**Mean nearest-neighbour distance of TaCo2Mo (Cmmm) as a function of shear strain between [001] and [100]**

Aim: to find the shear strain between [001] and [100] at which the mean nearest-neighbour distance of TaCo2Mo (Cmmm) reaches 2.6157 Å, within 0.0010 Å. Method: PBEsol calculations in VASP. Calculations can be carried out at the following settings only: 0, +1.2, +2.4 and +3.6 %.

At 0 % the first result is 2.6238 Å. The first run used an end setting of the range and its result was too high, so only settings on one side remain. The next is +2.4 %, which gives 2.6074 Å. The last two runs, joined by a straight line, place the target at about +1.2 %. At +1.2 %, the nearest setting available, the result is 2.6156 Å. This is within the tolerance, and the search ends.